Finding the biaxial strain in the (100) plane that gives GaIn3S4 (Cm) a set volume per atom

The task was to find the biaxial strain in the (100) plane that brought the volume per atom of GaIn3S4 (Cm) to 25.8 Å³, within 0.1 Å³. Calculations were done with rev-vdW-DF2 in VASP. Runs were possible only at -2, -1, 0, +1 and +2 %.

A first run at 0 % gave 25.5 Å³. So far the value had been too low. As stretching a crystal usually gives it more volume, the search continued at +2 %, where the result was 26.1 Å³. A linear estimate from the last two runs put the target near +1.0 %, so we ran at +1 %, the closest setting available. It gave 25.8 Å³. The value was within the tolerance, which ended the search.